Which of 10 films that contain iron has a maximum atomic spin moment of 2.758 μB, within 0.030 μB? To answer this, we calculate the maximum atomic spin moment with PBEsol in Quantum ESPRESSO, one candidate at a time.

Earlier calculations already give the density of states near the Fermi level of each candidate, as listed in the table below.

```
candidate         crystal structure                    film  DOS within 0.2 eV of the Fermi level (states/eV per atom)
Fe5Co(010)                     Cmmm                  17.9 Å                                                      0.729
FeCo2WP2(100)                Pmn2_1                   5.4 Å                                                      0.943
RbFe2As2(101)                I4/mmm                   3.6 Å                                                      0.661
FeNi4Pt(110)                      –  8 Å, Fe at the surface                                                      1.151
FeCo3(001)                     C2/c                   6.1 Å                                                      0.983
Fe2B(101)                    I4/mcm                   8.0 Å                                                      0.792
BaFe2As2(101)                I4/mmm                   3.7 Å                                                      0.766
Fe2Ni2AsP(11-20)               R-3m                   7.4 Å                                                      0.641
FeRh(0001)                        –  9 Å, Fe at the surface                                                      1.614
Fe2CoNi2(110)                  I4mm                   5.2 Å                                                      1.087
```

For films that contain iron, a higher density of states near the Fermi level has mostly gone together with a larger maximum atomic spin moment in earlier results. We use this to decide which candidate to try.

Our first choice is FeNi4Pt(110), and its maximum atomic spin moment turns out to be 3.098 μB.

This is above the target. A lower density of states near the Fermi level should help. FeCo2WP2(100) has a density of states near the Fermi level of 0.943 states/eV per atom, and its result is 1.440 μB.

A straight line through the last two results puts the target at a density of states near the Fermi level of about 1.108 states/eV per atom. Of the remaining candidates, Fe2CoNi2(110) comes nearest, with 1.087 states/eV per atom, and gives 2.942 μB.

A linear estimate from the two most recent results suggests a density of states near the Fermi level of roughly 1.069 states/eV per atom. The closest candidate left is FeCo3(001), at 0.983 states/eV per atom, which yields 2.746 μB.

With this result the search ends: this crystal is the one that was looked for.